The biaxial strain in the (001) plane is varied for FeCoNi (Imm2). The aim is a mean nearest-neighbour distance of 2.482 Å, with a tolerance of 0.002 Å. LAMMPS 22 Jul 2025 computes each run with MEAM. We can run the calculation at 0, +1, +2 and +3 %, and at no other setting.

The search begins at +3 %. This gives 2.466 Å. An extreme setting was tried first. The value there is too low. Only one direction is left open. Setting +1 % is run next. It yields 2.500 Å. A straight line through the last two runs reaches the target at about +2.1 %. The nearest available setting is +2 %. It gives 2.483 Å. This matches the target of 2.482 Å within the tolerance. The search ends after three runs.